**Search among crystals of space group P6_3/mmc for a given Debye temperature**

Task: find which of 11 crystals of space group P6_3/mmc has a Debye temperature of 479.4 K, within 10.0 K. The Debye temperature is calculated for one candidate at a time with SevenNet-0 in SevenNet 0.13.0. The mean atomic mass of each candidate is already known:

| candidate | mean atomic mass (u) |
|---|---|
| Zr2TlC | 100 |
| MnHI | 61 |
| YInCd2O5 | 57 |
| Nb3Al3C5 | 38 |
| WMo2N3 | 70 |
| TiMo2N | 63 |
| Sc2Zn2O5 | 33 |
| Zr2GaC | 66 |
| Zr2SnC | 78 |
| Zr2AlC | 55 |
| Zr2InC | 77 |

Within crystals of space group P6_3/mmc, candidates with a higher mean atomic mass have mostly shown a lower Debye temperature in earlier results, which directs the selection.

1. Starting with YInCd2O5, the result is 312.3 K.
2. To raise the result, Sc2Zn2O5 is tried, with a lower mean atomic mass of 33 u. It gives 477.4 K.

This crystal is the one sought, and the search ends.